# Locating a wanted volume per atom among crystals that contain tin

The task is to find which of 15 crystals that contain tin has a volume per atom of 15.1 Å³, to within 0.8 Å³. Calculations with PET-OMAD-S in UPET give the volume per atom of one candidate at a time. The table below lists the mean atomic mass of each candidate, which is already known.

\begin{tabular}{lr}
\hline
candidate & mean atomic mass (u) \\
\hline
Si2GeSnC2 (P3m1) & 45.3 \\
ZnHgSnSe4 (I-4) & 100.1 \\
NiCuPdSn (F-43m) & 86.8 \\
Ba3Sn2 (P4\_32\_12) & 129.9 \\
SiGe6Sn5 (P31m) & 88.1 \\
GeSn4C3 (P-43m) & 72.9 \\
SnBi2Te4 (Fmmm) & 149.6 \\
Si6GeSn4C (Pmn2\_1) & 60.7 \\
SrSn (Cmcm) & 103.2 \\
Si3GeSnC3 (R3m) & 39.0 \\
Ag2AuSn (P3m1) & 132.9 \\
Si2GeSn (Pmm2) & 61.9 \\
GeSn2Se3 (P-3m1) & 91.2 \\
CdAg2SnTe3S (Cc) & 107.7 \\
CaLiSn (P6\_3/mmc) & 55.2 \\
\hline
\end{tabular}

The choice follows a trend from earlier results for crystals that contain tin: those with a higher mean atomic mass mostly have a larger volume per atom. A calculation for SiGe6Sn5, the first candidate, yields 27.1 Å³. To bring the result down, the next candidate is Si3GeSnC3, whose mean atomic mass of 39.0 u is lower. It gives 13.9 Å³. The linear estimate from the two latest results points to a mean atomic mass near 43.5 u. The closest remaining candidate is Si2GeSnC2, at 45.3 u, which yields 15.3 Å³. The search therefore ends with this crystal, after three runs.